At what strain along [110] under uniaxial stress does the uniaxial stress of ZrHf2NbO8 (P-4m2) reach 6.1 GPa, to within 0.6 GPa? This question is addressed here by calculations with r2SCAN in VASP 6.6.1. The set of settings at which calculations were possible is limited to -1.5, -0.75, +0.75 and +1.5 %.

The search begins at -1.5 %, where the value obtained is -6.3 GPa. The search has so far produced a value that is too low. As more stretching needs more tensile stress, the next run is made at +0.75 %, which returns 3.1 GPa.

A straight line through the last two results reaches the target at about +1.47 %. The nearest available setting is +1.5 %, which gives 6.3 GPa. This value meets the target of 6.1 GPa within the tolerance, so no further runs are required.

The following table gathers the runs described in this section, listed in the order in which they were performed.

| strain (%) | uniaxial stress (GPa) |
|---|---|
| -1.5 | -6.3 |
| 0.75 | 3.1 |
| 1.5 | 6.3 |